Target: mean nearest-neighbour distance of BaSrHf2O6 (P4/mmm) equal to 2.2211 Å within 0.0020 Å, varying pressure. Method PBE, code Quantum ESPRESSO 7.5. There are no runs outside 0, 2.5, 5, 7.5 and 10 GPa, so intermediate settings cannot be checked.

I began at 0 GPa and got 2.2534 Å. The last value is too high, and pressure usually brings the atoms closer together. The next setting is therefore 5 GPa, with a result of 2.2313 Å. A straight-line estimate through the last two runs gives about 7.3 GPa. Running the nearest setting, 7.5 GPa, yields 2.2213 Å. That is within the tolerance of the target, so the search stops here after three runs.

The table below lists every run from this procedure in the order it was carried out.

| pressure (GPa) | mean nearest-neighbour distance (Å) |
|---|---|
| 0 | 2.2534 |
| 5 | 2.2313 |
| 7.5 | 2.2213 |